This search looks for the thickness of a hydrogen-capped film with (111) faces that brings the electron affinity of Si (diamond) to 3.515 eV, within 0.020 eV, using PBE in ABINIT 10.8.3. Possible settings: 6.3, 9.4, 12.6 and 15.7 Å only.

At 9.4 Å the result is 3.694 eV. Too high. With one point the direction is unknown, so the next run is at 6.3 Å, giving 3.502 eV. Target reached within the tolerance after two runs, so no further runs are needed.